### InCdAgSe3 (Cm): band gap against thickness of a film with (010) faces

Question: at which thickness of a film with (010) faces does the band gap of InCdAgSe3 (Cm) reach 1.122 eV, within 0.010 eV? We answer this with PBEsol+D3(BJ) calculations in GPAW 26.7.0. The geometries come from an earlier relaxation with HSE06. Runs can be done at 4.3, 6.4, 8.5 and 10.7 Å and nowhere else. Any answer has to come from one of these settings.

We start at 10.7 Å. The result is 0.884 eV.

The opening run used one end of the settings. Its value is below what we want. Only the settings on one side can help now. With 6.4 Å, the result is 1.123 eV. This meets the target. At 6.4 Å, the value is 1.123 eV, after two runs in total.